Goal: a minimum direct gap of 2.879 eV for SrTiO3 (cubic perovskite), within 0.005 eV, set by biaxial strain in the (001) plane. All runs are TASK calculations in GPAW 26.7.0. The calculations used structures previously relaxed with PBE. Runs are possible only at 0, +0.8, +1.6 and +2.4 %.

The first run, at 0 %, gives 2.981 eV. The first run already used a setting at the end of the range, and its value came out too high. That leaves only the settings on one side of it, so the next run uses +0.8 %. It gives 2.945 eV. From a straight line through the last two points, the target lies near +2.27 %. At +2.4 %, the nearest setting, the result is 2.876 eV. The target is met within the tolerance, which ends the search.

All runs are collected in the following table in the order of execution.

| strain (%) | minimum direct gap (eV) |
|---|---|
| 0 | 2.981 |
| 0.8 | 2.945 |
| 2.4 | 2.876 |